The task is to find a crystal among 9 crystals of three elements whose density is 12.5 g/cm³. A deviation of 0.3 g/cm³ is allowed. We calculate one candidate after another with PBE in VASP.

We already have the mean atomic mass of each candidate. The table shows these values.

| candidate | structure | mean atomic mass (u) |
|---|---|---|
| CdAgBr3 | R3m | 92.0 |
| RhRu4Te | F-43m | 105.8 |
| Zn3GeO | P4/mmm | 57.0 |
| Al3B2N5 | I4/mmm | 17.3 |
| ScAl3F | Pm-3m | 29.0 |
| HoPdAs3 | cubic perovskite | 99.2 |
| ZrTa2N4 | Pm | 72.7 |
| TaInS3 | cubic perovskite | 78.4 |
| TaBiO | P-6m2 | 135.3 |

Earlier data on crystals of three elements help here. In these, the density is mostly higher where the mean atomic mass is higher. This tells us which candidate to try. First comes ScAl3F. The calculated density is 2.8 g/cm³. The result is below the target. The next candidate should have a higher mean atomic mass. We take RhRu4Te, whose mean atomic mass is 105.8 u. It gives 10.9 g/cm³. The last result is too low. We therefore try TaBiO, whose mean atomic mass of 135.3 u is higher. This gives 12.6 g/cm³. The tolerance is met. We have found the crystal we were looking for.